Using LDA in GPAW, we vary the strain along [010] under uniaxial stress for Si2GeN4 (Pm) until its mean nearest-neighbour distance comes to 1.7436 Å, within 0.0007 Å. We can run the calculations at -2, -1, 0, +1 and +2 %, and at no other settings.

The first run, at +1 %, gives 1.7502 Å.

Because stretching a crystal usually moves its atoms apart, a value that is too high calls for 0 % next. This run gives 1.7485 Å.

A straight line through the two latest results hits the target at about -2.9 %. The closest setting is -2 %, with a result of 1.7421 Å.

With the target between the results at -2 % and 0 %, we choose -1 % next and obtain 1.7458 Å.

There is no setting that works here. The target of 1.7436 Å falls between the results for -2 % and -1 %, two neighbouring settings, and both miss it by more than the tolerance. -2 % is nearer, at 1.7421 Å. A straight-line estimate gives about -1.6 %.